**Tuning the density of AlInCu2O4 (P2/m) by biaxial strain in the (001) plane**

This section determines the biaxial strain in the (001) plane at which the density of AlInCu2O4 (P2/m) reaches 5.77 g/cm³, within 0.01 g/cm³. The answer is obtained from MACE-MPA-0 calculations in MACE 0.3.16. The available runs are restricted to the settings -2.4, -1.6, -0.8 and 0 %.

The search starts at −2.4 %, where the result is 5.84 g/cm³. It is known that stretching a crystal usually lowers its density. With the present value too high, the appropriate next setting is −0.8 %, and it gives 5.70 g/cm³. From the last two runs, a linear estimate puts the target at approximately −1.60 %. The next run is therefore at −1.6 %, the nearest setting available, and gives 5.77 g/cm³. This meets the target within the tolerance, and the search is concluded.

Listed in chronological order, the runs were as follows.

```
strain (%)	density (g/cm³)
-2.4	5.84
-0.8	5.70
-1.6	5.77
```